Which of 10 crystals that contain hafnium has a band gap of 1.2 eV, within 0.2 eV? We calculate the band gap candidate by candidate with optB88-vdW in VASP. The structures come from a prior relaxation with PBE. For each candidate we already know the mean atomic mass, given below:

```
candidate,structure,mean atomic mass (u)
HfWO5,Pmn2_1,63
Hf2GeO6,C222,58
ZrHfO4,P-4m2,56
HfSnPb2O6,P4/mmm,81
ZrHfN2,P-6m2,74
HfMoP2,Imm2,84
HfNbGe2O8,I-4m2,45
Sr2ZrHfO6,P4/mmm,54
HfCoNi,Imma,99
HfN,WC type,96
```

Among crystals that contain hafnium, a higher mean atomic mass has mostly gone together with a smaller band gap in earlier results, and the search makes use of this.

Candidate one is ZrHfO4, which yields 4.3 eV.

To lower the result, we pick HfMoP2, whose mean atomic mass is higher at 84 u. The calculation gives 0.0 eV.

The last two results define a line that meets the target at a mean atomic mass of roughly 76 u. We choose ZrHfN2, with 74 u, and get 0.0 eV.

The result lies below the target. We move to a lower mean atomic mass and choose HfWO5 (63 u), which yields 1.1 eV.

The value meets the target of 1.2 eV within the tolerance, so this crystal is the one we want.